We search for the pressure that brings the minimum direct gap of ZnSe (wurtzite) to 1.303 eV. The tolerance is 0.006 eV. All runs use PBEsol in VASP. The settings available for runs are 0, 0.5, 1 and 2 GPa, and no others.

A run at 2 GPa comes first. It gives 1.390 eV. The first run sat at the edge of the available settings. Its value came out too high. All remaining candidates lie on one side, and 1 GPa is next. It yields 1.334 eV. A straight line through the two latest points suggests 0.45 GPa. Running at 0.5 GPa, as close as the settings allow, gives 1.304 eV. The tolerance is met, so the search ends. It took three runs in total.

The following table collects every run, in order of execution.

\begin{tabular}{lr}
\hline
pressure (GPa) & minimum direct gap (eV) \\
\hline
2 & 1.390 \\
1 & 1.334 \\
0.5 & 1.304 \\
\hline
\end{tabular}